Calculations with PBE in VASP were made to find at which biaxial strain in the (001) plane the volume per atom of NbMn2Al (Heusler) would come to 13.458 Å³, with a tolerance of 0.010 Å³. No settings other than -0.5, 0, +0.5 and +1 % could be used for the runs.

The first run, at +1 %, gave 13.601 Å³.

The value obtained so far was too high. Since stretching a crystal usually gives it more volume, the next run used 0 %, which gave 13.455 Å³.

With this value inside the tolerance, the search was complete after two runs.

Between the runs, a value of exactly 13.458 Å³ was estimated to lie at about +0.021 %.